For MgF2 (rutile), the biaxial strain in the (001) plane is varied until the band gap reaches 6.808 eV within 0.010 eV, with each run calculated by PBE in FLEUR. The choice is limited to -2, -1, 0, +1 and +2 %, because runs were possible only at these settings.

Starting at 0 % gives a value of 6.874 eV. This lies above the target. To find out which way to go, a second run is made at +1 %, and it gives 6.803 eV.

The result lies close enough to 6.808 eV to count as a match, and the search stopped here. If the runs are interpolated, the setting for exactly 6.808 eV is about +0.93 %.